I want the band gap of GaAlN2 (P4/mmm) to come to 1.08 eV, within 0.01 eV, and I search for the strain along [001] under uniaxial stress that achieves this with PBE calculations in VASP 6.6.1. For this exercise, runs are possible at -3, -2, -1 and 0 % only.

Starting at 0 %, I obtain 0.96 eV.

My first run already used a setting at one end of the range, and its value came out too low. That leaves only settings on one side, so I try -1 % next. It gives 1.00 eV.

A straight line through the last two runs reaches the target at about -3.0 %. The nearest setting available is -3 %, and it gives 1.08 eV.

This meets the target of 1.08 eV within the tolerance, and the search stops.

The following table gathers the runs described above, listed in the order I ran them.

\begin{tabular}{lr}
\hline
strain (\%) & band gap (eV) \\
\hline
0 & 0.96 \\
-1 & 1.00 \\
-3 & 1.08 \\
\hline
\end{tabular}